This entry tracks the search for the biaxial strain in the (0001) plane that brings the band gap of KNbO3 (R3m) to 2.47 eV, within 0.01 eV, using PBEsol calculations in FLEUR. The structures used here come from an earlier relaxation with PBE. Keep in mind that results exist only at -0.8, 0, +0.8 and +1.6 %.

The first run, at 0 %, gives 2.41 eV. This is too low. A single run can't tell us which way to move, so the next run is at +1.6 %, giving 2.54 eV. The last two points, joined by a straight line, hit the target at about +0.74 %. At +0.8 %, the nearest setting on offer, the result is 2.47 eV. That meets the target: at +0.8 % the value is 2.47 eV, after three runs.

For reference, this is the full set of runs, in the order in which we made them.

| strain (%) | band gap (eV) |
|---|---|
| 0 | 2.41 |
| 1.6 | 2.54 |
| 0.8 | 2.47 |